We look for the thickness of a film with (11-20) faces that gives LiGaS2 (P3m1) a mean nearest-neighbour distance of 2.252 Å, to within 0.001 Å. Each run is a PBEsol calculation in GPAW. Only a limited set of settings is available. It consists of 3.8, 7.6, 11.4 and 15.2 Å.

First try: 11.4 Å. This gives 2.255 Å. Too high, then. With one run, the direction is not yet clear. We try 3.8 Å next and get 2.233 Å.

Results at 3.8 Å and 11.4 Å bracket the target. We try 7.6 Å, which lies between them, and get 2.252 Å. That is close enough to 2.252 Å. The search stops after three runs.